Finding the share of Cl replaced by F that gives Cs2CdCl4 (I4/mmm) a chosen formation energy

The task is to find the share of Cl replaced by F at which Cs2CdCl4 (I4/mmm) has a formation energy of −2.05 eV/atom, give or take 0.04 eV/atom. We use PBE in VASP 6.6.1 and try one setting after another. Only 0, 25, 50, 75 and 100 % are available as settings for the runs, and any answer must be chosen from among them.

The first run is made at 0 % and gives a value of −1.67 eV/atom. Since the first run sat at the edge of the available settings and its value was too high, all remaining candidates lie on one side. Of these, 50 % comes next, and it gives −2.03 eV/atom. This is close enough to −2.05 eV/atom to count as a match, so no further runs are needed. In total we made two runs.